### Searching crystals of space group P-3m1 for a chosen density

Among 12 crystals of space group P-3m1, one with a density of 9.396 g/cm³ within 0.300 g/cm³ is the goal. We compute the density candidate by candidate with LDA in VASP. The known mean atomic mass of the candidates is collected in the following table.

```
candidate  mean atomic mass (u)
SrMg                       56.0
ScTaN                      80.0
Li2HfN2                    44.1
MgZn2O3                    33.8
Ge2Sb2Te5                 114.1
SrMn2P2                    51.9
CaMg                       32.2
Al3Cu2                     41.6
Y2CF2                      45.6
Li2RuN2                    28.6
LiMg                       15.6
Be3N2                      11.0
```

The choice follows a trend from earlier results for crystals of space group P-3m1: those with a higher mean atomic mass mostly have a higher density. We begin with LiMg and obtain 1.287 g/cm³. Too low, so we pick a crystal with a higher mean atomic mass. The choice is ScTaN, at 80.0 u, which gives 9.866 g/cm³. Too high, so we pick a crystal with a lower mean atomic mass. The choice is SrMg, at 56.0 u, which gives 2.621 g/cm³. After three runs, the search ends without a match. The results so far and the guiding rule place the wanted crystal at a mean atomic mass between 56.0 u and 80.0 u, yet none of the untried candidates falls in that range. The closest result belongs to ScTaN, at 9.866 g/cm³.